The aim is to identify, among 11 crystals that contain oxygen, a crystal whose minimum direct gap is 8.01 eV to within 0.30 eV. Candidates are calculated one after another with GLLB-SC using GPAW 26.7.0. Prior to these calculations, all structures had been relaxed using PBE.

The mean atomic mass of each candidate is already known and is listed below.

```
candidate	structure	mean atomic mass (u)
MgTiO3	I4/mcm	24.03
HfSi2O6	C2	36.74
ScAlBi2O6	P4/mmm	58.59
SrSc2SnO6	R32	39.22
Sc2Si2O7	C2/m	23.46
ZrTiO4	P4/nbm	33.85
Cs2O	R-3m	93.94
AlPO4	I-4	20.33
Ti3SiO8	P2/m	24.97
Ti2O3	R-3m	28.75
ZnBeO2	P3m1	26.60
```

The choice of candidate is guided by earlier results for crystals that contain oxygen: where the mean atomic mass is higher, the minimum direct gap is mostly smaller. Cs2O is taken first. Its minimum direct gap comes out as 4.06 eV. This result is too low. A crystal with a lower mean atomic mass is therefore next. This is ScAlBi2O6, with a mean atomic mass of 58.59 u. It gives 3.04 eV. Against the guiding tendency, the value for ScAlBi2O6 is further from the target. The search continues, taking this into account, since the mean atomic mass is not decisive on its own. Since the result is below target, Sc2Si2O7 is chosen for its lower mean atomic mass of 23.46 u. It gives 7.99 eV. With this result the target of 8.01 eV is met within the tolerance, and this crystal is therefore the answer.